The density of TaC (rock salt) should come to 14.360 g/cm³, within 0.010 g/cm³. Runs with PBE in CP2K search for the strain along [111] under uniaxial stress that gives it. Calculations can be done at -1.5, -0.75, 0, +0.75 and +1.5 % and at no other settings.

First run at −1.5 %: 14.547 g/cm³. Stretching a crystal usually lowers its density. With the current value too high, the next setting is −0.75 %, which yields 14.499 g/cm³. The linear estimate from the last two runs is about +1.42 %, so the next run is at +1.5 %, the nearest setting: 14.357 g/cm³. This meets the target of 14.360 g/cm³ within tolerance, and no further runs are needed.

The runs described above are listed below in the order they were made.

| strain (%) | density (g/cm³) |
|---|---|
| −1.5 | 14.547 |
| −0.75 | 14.499 |
| 1.5 | 14.357 |